Which biaxial strain in the (001) plane gives FePt (P4/mmm) a density of 16.03 g/cm³, within 0.02 g/cm³? We address this with LDA calculations in VASP. Calculations are available only at -1, -0.5, 0, +0.5 and +1 %.

We start at +1 %. This gives 15.80 g/cm³. The result to date is too low. The next step follows from the fact that stretching a crystal usually lowers its density. Setting +0.5 % gives 15.88 g/cm³.

A linear estimate places the target near -0.44 %. The closest available setting is -0.5 %. The run gives 16.04 g/cm³. This is within the tolerance, so no further run is needed.

The table below gives every run in chronological order.

| strain (%) | density (g/cm³) |
|---|---|
| 1 | 15.80 |
| 0.5 | 15.88 |
| -0.5 | 16.04 |